**ZnSnSbAs (R3m): dependence of the volume per atom on strain along [1-100] under uniaxial stress**

Calculations with PET-OMAD-S in UPET were used to find the strain along [1-100] under uniaxial stress that brings the volume per atom of ZnSnSbAs (R3m) to 27.96 Å³ within 0.03 Å³. Within this data set, the setting takes the values -2, -1, 0, +1 and +2 % only.

The first run, at 0 %, gives 27.72 Å³. The result is too low. The side of the next step is fixed by the fact that stretching a crystal usually gives it more volume, and the run at +2 % gave 27.97 Å³. The result agrees with the target of 27.96 Å³ within the tolerance, so no further runs were made.